# Volume per atom of TiZnIr2 (Heusler) as a function of biaxial strain in the (111) plane

Question: at which biaxial strain in the (111) plane does the volume per atom of TiZnIr2 (Heusler) reach 13.934 Å³, within 0.020 Å³? Calculations with PBE in the unnamed code answer it. Runs can be made only at -2.4, -1.6, -0.8 and 0 %. Settings in between cannot be run.

Start at -0.8 %. Result: 14.225 Å³. Because stretching a crystal usually gives it more volume and the current value is too high, the next setting to try is -1.6 %. This yields 14.082 Å³. From the last two runs, a straight line puts the target at about -2.43 %. At -2.4 % the value is 13.946 Å³. The tolerance is met. The search stops here.